A crystal with a given effective hole mass among crystals that contain tellurium

The aim is to find, among 12 crystals that contain tellurium, one with an effective hole mass of 0.37 mₑ ± 0.01 mₑ. Candidates are calculated one by one with LAK in VASP. Before these calculations, all structures had been relaxed with PBEsol. Earlier calculations give the band gap for each candidate. These values are listed below.

| candidate | band gap (eV) |
|---|---|
| CdPb5Te6 (C2/m) | 0.543 |
| Cd4Hg3Te6Se (Cm) | 0.471 |
| Mg3CdTe4 (Cm) | 2.610 |
| Cd4Te2SeS (Pmm2) | 1.214 |
| Zn2TeS (P-4m2) | 1.764 |
| Mg3HgTe3S (Pmm2) | 1.781 |
| Ge4PbTe3Se2 (Cm) | 0.454 |
| SnPb2TeS2 (Imm2) | 0.423 |
| Pb5Te2Se2S (R3m) | 0.987 |
| GaCuTe2 (I-42d) | 1.001 |
| Mg4TeSeS2 (Imma) | 1.378 |
| MgZn2Te3 (Imm2) | 2.443 |

Earlier results for crystals that contain tellurium show that those with a larger band gap mostly have a larger effective hole mass. This guides the choice.

1. The first candidate is GaCuTe2. Its effective hole mass comes out at 0.19 mₑ.
2. To bring the value up, a crystal with a larger band gap is chosen. This is Mg3HgTe3S (1.781 eV), which gives 0.46 mₑ.
3. Linear estimate: a band gap of about 1.521 eV. Nearest candidate left: Mg4TeSeS2, with 1.378 eV. Result: 0.37 mₑ.

That is within the tolerance, so this crystal is the one sought. The search took three runs.